Calculations with rigid-ion Morse, carried out in LAMMPS 22 Jul 2025, are used to find the strain along [001] under uniaxial stress at which Sr2ZrSnO6 (I4/m) has a transverse strain of 0.41 %, to within 0.04 %. At settings other than -1.6, -0.8, +0.8 and +1.6 %, no runs could be done.

At +1.6 %, the first calculation yields -0.42 %. It is known that a crystal that is stretched in one direction usually shrinks across it. With the current value too low, the search therefore moves to -0.8 %, where the result is 0.22 %.

Drawing a straight line through the two most recent results gives an estimate of about -1.51 %. At the nearest available setting, -1.6 %, the value is 0.43 %. This lies within the tolerance, and the search ends after three runs.